Pressure and the density of GaInBi2O6 (P-6m2): locating a target value

Exercise: at which pressure does the density of GaInBi2O6 (P-6m2) reach 8.01 g/cm³, within 0.02 g/cm³? We answer this with calculations using WC in SIESTA. A calculation is possible at 0, 1.5, 3 and 6 GPa, but at no other setting.

The first run is at 0 GPa. It gives 7.90 g/cm³. We have a value that is too low. It is known that pressure raises the density. This points to 1.5 GPa as the next setting. That run gives 7.98 g/cm³. This is closer, but the target is not yet reached. We go further, to 3 GPa. There we get 8.06 g/cm³. Compare the neighbouring settings 1.5 GPa and 3 GPa. One result lies above 8.01 g/cm³ and one below. Neither is within the tolerance, so no setting fits. The nearer result belongs to 1.5 GPa: 7.98 g/cm³. A straight line between them meets the target at about 2.1 GPa.